**Search among crystals that contain aluminium for a prescribed Young's modulus**

The search covers 8 crystals that contain aluminium, with the aim of finding a Young's modulus of 162.60 GPa (tolerance 3.00 GPa). Candidates were calculated one after another with PET-OMat-S in UPET.

For each candidate, the formation energy is available from earlier calculations and is given in the following table.

| candidate | formation energy (eV/atom) |
|---|---|
| Al5Ga2InAs2P6 (P1) | -0.48 |
| Al2SbAs (Pmm2) | -0.29 |
| Al4SbAs3 (P3m1) | -0.37 |
| Al4NiCu3 (Pmmm) | -0.31 |
| TiNbAl2Ru4 (R-3m) | -0.69 |
| Al9Pt2 (P2_1/c) | -0.48 |
| AlGa2In2As2P3 (Cm) | -0.34 |
| YAlIn2N4 (Pm) | -0.62 |

Within crystals that contain aluminium, earlier results link a higher formation energy to a lower Young's modulus in most cases. The candidates were chosen on this basis.

The calculation for Al5Ga2InAs2P6, taken first, yields 104.91 GPa.

Too low. Moving to a lower formation energy, the next candidate is TiNbAl2Ru4 (-0.69 eV/atom), which yields 252.17 GPa.

A straight line through the last two points reaches the target at a formation energy of about -0.56 eV/atom. Among the candidates not yet calculated, YAlIn2N4 (-0.62 eV/atom) is closest and yields 135.35 GPa.

The search was stopped after three runs. According to the results so far and the rule used to select candidates, the sought crystal should have a formation energy in the range -0.69 eV/atom to -0.62 eV/atom. No untried candidate lies in this range, and the closest value obtained was 135.35 GPa, for YAlIn2N4.